Screening crystals of space group Cm for a wanted effective hole mass

Which of these 11 crystals of space group Cm reaches an effective hole mass of 0.32 mₑ (within 0.02 mₑ)? We check one candidate after another with PBEsol calculations in VASP 6.6.1.

For each candidate, the band gap is already known from earlier calculations:

```
candidate     band gap (eV)
GaInB2N4                1.9
MgZnS2                  2.7
Al2B4Sb2AsP3            0.3
Y3AlInN5                1.2
Al4GaP5                 1.5
Mg3Cd4Te6Se             1.2
K2Ge2I3Br3              0.6
ZnCd6Te6S               0.6
Be3Cd4Te6Se             1.2
Ge5Te3S2                0.4
Zn3Al3AsP2S3            1.7
```

The choice is guided by a trend seen in earlier results for crystals of space group Cm: the ones with a larger band gap mostly have a larger effective hole mass.

The first candidate is Be3Cd4Te6Se, and its effective hole mass comes out as 0.27 mₑ. That is too low, so we pick a crystal with a larger band gap next: Al4GaP5, whose band gap is 1.5 eV. It gives 0.32 mₑ. So this crystal matches within the tolerance, and the search stops here.